**Dependence of the onset of strong absorption of MgP4 (P2_1/c) on share of P replaced by As**

The target is an onset of strong absorption of 2.514 eV ± 0.030 eV for MgP4 (P2_1/c). The share of P replaced by As is varied, and each setting is evaluated with r2SCAN+rVV10 in VASP. These calculations start from structures relaxed with a different method, HSE06. The runs are restricted to the settings 0, 12.5, 50, 75 and 100 %.

The first setting tested was 100 %, giving 1.868 eV.

A value that was too low was obtained with the first run, which used an extreme setting. Settings on one side only are left to be tried. 50 % was run next and yielded 2.124 eV.

The step was too small. A run further along, at 12.5 %, resulted in 2.385 eV.

The last step went in the right direction but not far enough, so the next run was made further on, at 0 %. It gave 2.498 eV.

This is within the tolerance of the target, and the search was ended after four runs.